# Which thickness of a film with (11-20) faces gives the wanted electron affinity for MgZnSeS (P3m1)

The question was which thickness of a film with (11-20) faces brings the electron affinity of MgZnSeS (P3m1) to 3.397 eV, give or take 0.009 eV. I answered it with RPBE+D3 runs in GPAW. I didn't relax the structures with the method used here. They had been relaxed with PBE beforehand. The calculations can only be done at 4, 6.1, 8.1 and 10.1 Å, so those are the values to pick from.

I began with a run at 4 Å. It came out at 3.111 eV. The value from the first run was too low, and that run already used an extreme setting. So the search can only go one way. 6.1 Å comes next and gives 3.245 eV.

That went the right way, but not far enough. Next was 8.1 Å, further on. It gave 3.393 eV. This lies within the tolerance of the target. The search took three runs.